Among 12 crystals of three elements, we seek one whose maximum zone-centre phonon frequency without LO shift is 320.92 cm⁻¹ within 30.00 cm⁻¹, calculating candidates one by one with rVV10 in the unnamed code.

The table below gives the mean atomic mass of each candidate, which is known in advance.

| candidate | structure | mean atomic mass (u) |
|---|---|---|
| MoSeS | P3m1 | 68.99 |
| CrSBr | Pmmn | 54.65 |
| PtTeO | P3m1 | 112.89 |
| PtSnS4 | P-3m1 | 73.67 |
| CdGe2Cl6 | P-3m1 | 52.26 |
| Zr2Te3Se | P3m1 | 107.37 |
| WMoO6 | Pm | 46.97 |
| CdSnS2 | P-6m2 | 73.81 |
| HfMoS4 | P-6m2 | 67.11 |
| WMoO6 | P2_1/m | 46.97 |
| H2C3S2 | P2_1/c | 14.60 |
| TiMo3S8 | P-6m2 | 49.35 |

In earlier results for crystals of three elements, the mean atomic masses and maximum zone-centre phonon frequencies without LO shift have mostly moved in opposite directions, a higher mean atomic mass usually meaning a lower maximum zone-centre phonon frequency without LO shift. The selection follows this pattern.

The first candidate is WMoO6 (Pm), whose maximum zone-centre phonon frequency without LO shift comes out at 1001.34 cm⁻¹.

To lower the result, a candidate with a higher mean atomic mass is needed, and MoSeS (68.99 u) is calculated next, giving 358.62 cm⁻¹.

This is too high, so a crystal with a higher mean atomic mass is taken next: PtSnS4, whose mean atomic mass is 73.67 u. It gives 330.97 cm⁻¹.

This is the crystal that was looked for, and no further candidates need be examined.